Search over share of Zn replaced by Mg for Zn4Cd4Te5Se3 (Pm). Target band gap: 1.625 eV within 0.030 eV. Each run is an r2SCAN calculation in VASP 6.6.1. Calculations can be done for 0, 25, 50, 75 and 100 % and for no other settings.

Run 1, at 75 %: 1.429 eV. The value lies below the target. A second run at 50 % should show the direction. It gives 1.201 eV. By a straight line through the last two results, the target lies near 96 %. 100 % is the closest setting available. It yields 1.644 eV. The target was 1.625 eV. This result is within the tolerance. No further runs are needed.